Locating a chosen band gap among crystals of space group P3m1

Calculations with r2SCANh, carried out in VASP 6.6.1 for one candidate after another, are used to find which of 15 crystals of space group P3m1 has a band gap of 1.4 eV within 0.1 eV. The crystal structures had been relaxed beforehand with PBEsol. For every candidate the mean atomic mass is known in advance. The values are given below.

| candidate | mean atomic mass (u) |
|---|---|
| Zn2Hg2SeS3 | 88 |
| GaInAs2 | 84 |
| GaInP2 | 62 |
| GaInN2 | 53 |
| Cd2HgSe3 | 110 |
| Ga3SbAs2 | 80 |
| Zn3TeSeS | 72 |
| MgZnBiI | 106 |
| ZnHgSe2 | 106 |
| YAl2N3 | 31 |
| Si2Ge | 43 |
| MgZnTe2 | 86 |
| GaInSb2 | 107 |
| Cu2AuI3 | 117 |
| CuAgB2H8 | 17 |

Among crystals of space group P3m1, a higher mean atomic mass has mostly gone together with a smaller band gap in earlier results, and the search makes use of this.

The search starts with Cd2HgSe3. Its band gap is 0.8 eV. The result lies below the target. The next candidate therefore has a lower mean atomic mass, namely Zn2Hg2SeS3 at 88 u, and gives 0.7 eV. Here the rule of thumb fails, as the value for Zn2Hg2SeS3 has moved away from the target. Other factors besides the mean atomic mass must play a part, and further candidates are needed. With the last value too low, Zn3TeSeS is taken next, as its mean atomic mass (72 u) is lower. The calculation yields 1.5 eV. Since this falls within the tolerance, the search is complete and this crystal is the answer.